Target: maximum zone-centre phonon frequency without LO shift of 856 cm⁻¹ ± 20 cm⁻¹ among 12 crystals that contain oxygen. Candidates are calculated one by one with HISS in the unnamed plane-wave code. From earlier calculations, the volume per atom of each candidate is known:

| candidate | volume per atom (Å³) |
|---|---|
| SnO2 (rutile) | 11.8 |
| Mg2Sc6O (Fm-3m) | 21.0 |
| Y3GaO (Pm-3m) | 20.5 |
| La2TaN3O (Immm) | 14.6 |
| LaCuO2 (P6_3/mmc) | 18.0 |
| CdO (wurtzite) | 16.0 |
| CoNiO2 (R-3m) | 9.4 |
| Nb2O5 (C2/m) | 13.7 |
| TaAl2N3O (Immm) | 11.8 |
| BaO (P6_3/mmc) | 24.5 |
| Cd2SiO4 (I4/mmm) | 10.2 |
| MgSiO3 (Cmcm) | 8.0 |

Earlier results for crystals that contain oxygen show that those with a larger volume per atom mostly have a lower maximum zone-centre phonon frequency without LO shift. This guides the choice of the next candidate.

Run 1, Mg2Sc6O: 334 cm⁻¹. The result is too low. Moving to a smaller volume per atom, Cd2SiO4 at 10.2 Å³ gives 808 cm⁻¹. Drawing a straight line through the last two results gives about 9.1 Å³ for the volume per atom. Of those left, CoNiO2 (9.4 Å³) is nearest: 819 cm⁻¹. Too low, so a crystal with a smaller volume per atom is next: MgSiO3 (volume per atom 8.0 Å³). It gives 866 cm⁻¹. The result is close enough to 856 cm⁻¹, and the search ends with this crystal.